Using SevenNet-0 in SevenNet 0.13.0, we looked for the strain along [100] under uniaxial stress at which the density of HfTaC2 (P2/m) equals 13.335 g/cm³ to within 0.010 g/cm³. Because runs can only be done at 0, +1.2, +2.4 and +3.6 %, the question has to be settled at one of these settings.

At 0 %, the first calculation yields 13.475 g/cm³. Our current value is too high. Physics points the way here: stretching a crystal usually lowers its density. Following that, we moved to +2.4 % and obtained 13.363 g/cm³. The value changed the right way but fell short, so we push on to +3.6 %, which yields 13.306 g/cm³. The search ends without a setting that meets the tolerance. The target of 13.335 g/cm³ lies between the results for the neighbouring settings +2.4 % and +3.6 %, but neither comes close enough. The nearer of the two is +2.4 %, with 13.363 g/cm³, and a straight line between the two results reaches the target at about +3.0 %.